To pin down the biaxial strain in the (0001) plane at which GaBBi2 (P3m1) had a density of 7.497 g/cm³, within 0.010 g/cm³, a series of PBE runs was made in VASP. Only a fixed set of settings was available for the simulations: -0.8, 0, +0.8 and +1.6 %.

The first run, at 0 %, gave 7.676 g/cm³. With the current value too high, the search drew on a basic fact: stretching a crystal usually lowers its density. Following it, the next run was made at +0.8 % and gave 7.586 g/cm³. The last two runs, joined by a straight line, pointed to roughly +1.59 %. At +1.6 %, the closest setting on offer, the result was 7.494 g/cm³. This result fell within the tolerance, so no further runs were needed. In all, the search took three runs.